Crystals that contain magnesium: search by formation energy

We search 11 crystals that contain magnesium for a formation energy of -0.4231 eV/atom within 0.0800 eV/atom, running PBEsol in GPAW for one candidate after another.

Known values of mean nearest-neighbour distance from earlier calculations are collected here for all candidates.

\begin{tabular}{lrr}
\hline
candidate & structure & mean nearest-neighbour distance (Å) \\
\hline
MgHg2Te2Se & Imm2 & 2.713 \\
CsRbMg2F6 & P4/mmm & 2.219 \\
Mg4Te2SeS & Pmm2 & 2.580 \\
Mg2ZnCdO4 & P4mm & 2.098 \\
Mg2ZnCdS3O & Pm & 2.178 \\
LiY2MgNi & Cmmm & 2.771 \\
MgGeO3 & Pnma & 1.931 \\
Mg2Nb & Fddd & 2.774 \\
MgHg3Te4 & I-42m & 2.801 \\
MgPb & WC type & 3.231 \\
LuMg3Sc2 & P-3m1 & 3.096 \\
\hline
\end{tabular}

In earlier results for crystals that contain magnesium, the formation energy is mostly higher where the mean nearest-neighbour distance is larger. The search relies on this within these crystals.

We start with Mg4Te2SeS. Its formation energy comes out as -1.0364 eV/atom. Since the value is too low, we choose MgHg3Te4, whose mean nearest-neighbour distance is larger at 2.801 Å. The result is -0.3238 eV/atom. A straight line through the last two results puts the target at a mean nearest-neighbour distance of about 2.770 Å. Of the remaining candidates, LiY2MgNi comes nearest (2.771 Å) and gives -0.1847 eV/atom. LiY2MgNi goes against the rule of thumb: its result is further from the target, so other factors besides the mean nearest-neighbour distance matter. Since the value is too high, we choose MgHg2Te2Se, whose mean nearest-neighbour distance is smaller at 2.713 Å. The result is -0.4440 eV/atom. This crystal meets the target of -0.4231 eV/atom within tolerance, so the search stops.